Screening crystals of space group P3m1 that contain sulfur for a target maximum zone-centre phonon frequency without LO shift

This brief records a search among 13 crystals of space group P3m1 that contain sulfur for a maximum zone-centre phonon frequency without LO shift of 581 cm⁻¹ (tolerance 10 cm⁻¹). Each candidate is calculated in turn with UPET 0.3.1 at the PET-OMAD-S level. Previous calculations give the following bulk moduli for the candidates.

```
candidate   bulk modulus (GPa)
Cd2SeS                    54.9
Be5CdTe3S3                64.8
MgHg3Se2S2                51.8
Be3CdSe2S2                72.4
MgCd5Se3S3                54.4
ZnHgS2                    64.9
Ga2CS                     89.5
Mg3ZnHg2S6                59.2
MgZn2CdS4                 65.2
Zn2Hg2TeS3                55.4
Zn2HgS3                   68.2
Mg2Hg2SeS3                53.9
MgCd2S3                   58.3
```

Earlier results for crystals of space group P3m1 that contain sulfur show that those with a higher bulk modulus mostly also have a higher maximum zone-centre phonon frequency without LO shift. This relation guides the choice of the next candidate. The search starts with Zn2Hg2TeS3, and the result is 317 cm⁻¹. Being too low, the last result points to a higher bulk modulus. Be3CdSe2S2, with 72.4 GPa, is calculated next and gives 619 cm⁻¹. On a linear estimate from the last two results, a bulk modulus of roughly 70.3 GPa is required. The nearest remaining candidate is Zn2HgS3, at 68.2 GPa, which yields 332 cm⁻¹. The search ends without a match. Based on the results so far and the rule guiding the search, the wanted crystal should have a bulk modulus between 68.2 GPa and 72.4 GPa, yet none of the untried candidates falls in that range. The closest result was that of Be3CdSe2S2, at 619 cm⁻¹.